### Selection among crystals that contain hafnium by formation energy

Among 12 crystals that contain hafnium, one with a formation energy of -3.489 eV/atom is sought. The tolerance is 0.100 eV/atom. Calculations run one by one with SevenNet and SevenNet-0.

The following table shows the mean nearest-neighbour distance for each candidate. The values come from earlier calculations.

| candidate | structure | mean nearest-neighbour distance (Å) |
|---|---|---|
| Hf4CN3 | Cmmm | 2.272 |
| ZrHf3Al12 | Amm2 | 2.824 |
| HfFePb | P-62m | 2.745 |
| HfSi2SnO8 | P3 | 1.754 |
| HfTiPb2O6 | I4mm | 2.067 |
| Zr2HfNb2N5 | Cm | 2.212 |
| HfTa5N6 | C2/m | 2.185 |
| CaHfO2F2 | R3m | 2.159 |
| Hf3Ni2Si3 | Cmcm | 2.460 |
| ZrHfO4 | Pc | 2.093 |
| BaCaHf2O6 | P4/mmm | 2.233 |
| NaLaZrHfO6 | F-43m | 2.231 |

The choice of candidate follows a rule for crystals that contain hafnium. In earlier results, a larger mean nearest-neighbour distance mostly came with a higher formation energy. For ZrHf3Al12, the first candidate, the formation energy is -0.432 eV/atom. This is above the target. The next candidate should have a smaller mean nearest-neighbour distance. The choice is ZrHfO4 (2.093 Å), which gives -3.485 eV/atom. With this result the search is complete after two runs. This crystal is the answer.